The task is to find the pressure that brings the band gap of TaVO5 (I4mm) to 0.210 eV, within 0.010 eV. Each run is a PBEsol calculation in Quantum ESPRESSO. Runs are available only at 0, 4, 8 and 16 GPa.

First run: at 0 GPa, the result is 0.163 eV. The first run used an extreme setting. Its value is too low. Only settings on one side remain. The next run uses 4 GPa. It gives 0.212 eV. This falls within the tolerance. No further runs are needed.